Using VASP 6.6.1 with PBE, we calculate the maximum zone-centre phonon frequency without LO shift of 12 crystals of space group P-4m2 one at a time, until one reaches 352.20 cm⁻¹ within 20.00 cm⁻¹. For each candidate, the volume per atom from earlier calculations is as follows.

```
candidate  volume per atom (Å³)
GaInN2                    13.81
Zn2SeS                    21.84
ZrGe2Sn                   30.04
Mg4Te3S                   31.15
SiGe3                     22.81
AlInAs2                   26.35
GeSnC14                    7.67
Pb2TeS                    42.30
Cd2SeS                    27.90
Hg2SeS                    28.89
WSiC2                     11.95
Ga4AsP3                   21.53
```

For crystals of space group P-4m2, earlier results mostly pair a larger volume per atom with a lower maximum zone-centre phonon frequency without LO shift. Candidates are picked with this in mind.

The first candidate is GeSnC14, with a maximum zone-centre phonon frequency without LO shift of 1182.21 cm⁻¹.

With the result too high, we turn to Mg4Te3S, which has a larger volume per atom (31.15 Å³). Result: 305.90 cm⁻¹.

A straight line through the last two results puts the target at a volume per atom of about 29.91 Å³. Of the candidates left, ZrGe2Sn comes nearest with 30.04 Å³, and it gives 223.78 cm⁻¹.

The result of ZrGe2Sn moved away from the target, against the rule of thumb, so volume per atom is not all that counts. The search continues. Since the result falls short, the next pick has a smaller volume per atom: AlInAs2 at 26.35 Å³, yielding 336.57 cm⁻¹.

The search is therefore over: this crystal meets 352.20 cm⁻¹.